# The strain along [100] under uniaxial stress at which ZrHfCN (Cm) attains a chosen density

Using UPET 0.3.1 with PET-OMAD-S, we looked for the strain along [100] under uniaxial stress at which ZrHfCN (Cm) attains a density of 10.127 g/cm³, accepting results within 0.008 g/cm³. Runs are available at -1.6, -0.8, 0, +0.8 and +1.6 % and at no other settings.

The first run, at +0.8 %, gives 10.169 g/cm³. The value so far is too high. Since stretching a crystal usually lowers its density, the next run moved to +1.6 %, which gave 10.130 g/cm³. The result falls within the tolerance, so this setting is the one we keep.